The search covers 13 crystals that contain titanium. The goal is an elastic constant C44 of 44.6 GPa within 5.0 GPa, calculated for each candidate in turn with SevenNet-0 in SevenNet.

Earlier calculations give the volume per atom for every candidate. We collect these values in the following table.

| candidate | structure | volume per atom (Å³) |
|---|---|---|
| Ti4CrFe2Ir | R3m | 13.707 |
| TiNb2CN2 | P-6m2 | 10.969 |
| TiAlCoCu | P4mm | 13.128 |
| TiNiGe | half-Heusler | 15.278 |
| TiTaCo6 | P4/mmm | 11.825 |
| Ti3TaC4 | Pm-3m | 10.475 |
| Sr2TiPbO6 | P4mm | 14.482 |
| TiNb2C3 | P-3m1 | 11.036 |
| Ti2GaCuO6 | R3 | 10.566 |
| Ti2V2Mn2FeCo | P4mm | 12.390 |
| TiTaNbC3 | P-3m1 | 10.970 |
| Hf2Ti2VN5 | R3m | 10.366 |
| Ba2TiNbO6 | P4/mmm | 13.794 |

Past results for crystals that contain titanium guide the search. In these crystals a larger volume per atom mostly means a lower elastic constant C44.

The search begins with TiNiGe. The calculation yields an elastic constant C44 of 32.7 GPa. The value is too low. Next is Ba2TiNbO6, whose volume per atom of 13.794 Å³ is smaller, and the result is 82.0 GPa. From a linear estimate, the target sits at a volume per atom of about 14.920 Å³. Sr2TiPbO6, with 14.482 Å³, is the nearest candidate left and gives 42.9 GPa. The value is close enough to 44.6 GPa, so this crystal is the answer.